### Finding the biaxial strain in the (001) plane that sets the minimum direct gap of AlGaCu2O4 (C2/m)

At what biaxial strain in the (001) plane does the minimum direct gap of AlGaCu2O4 (C2/m) reach 1.507 eV, to within 0.007 eV? We answer this with calculations using PBE in VASP 6.6.1. The settings at which a run can be made are -1.5, -1, -0.5 and 0 %, and none besides.

At 0 % the calculation gives 1.412 eV. With the first run made at a limit of the range and its value too low, settings on only one side are left for consideration. -1 % is selected next. The result is 1.509 eV. That result is close enough to the target of 1.507 eV, and the search ends after two runs.